The goal is to find the strain along [001] under uniaxial stress that brings the maximum zone-centre phonon frequency without LO shift of NaNO2 (Imm2) to 1321.34 cm⁻¹, with a tolerance of 0.50 cm⁻¹. Each run is a MACE-MPA-0+D3(BJ) calculation in MACE. The settings you can choose from are -1.6, -0.8, 0, +0.8 and +1.6 %, and nothing in between can be run.

Our first run is at -1.6 %. The result is 1331.13 cm⁻¹. Our first run sat at the end of the range of settings, and its value came out too high. Only settings on one side remain, so we try -0.8 % next, which gives 1328.57 cm⁻¹. The linear estimate from the last two runs is about +1.46 %. Of the available settings, +1.6 % is nearest. It gives 1321.40 cm⁻¹. The result is within the tolerance, and the search is finished after three runs.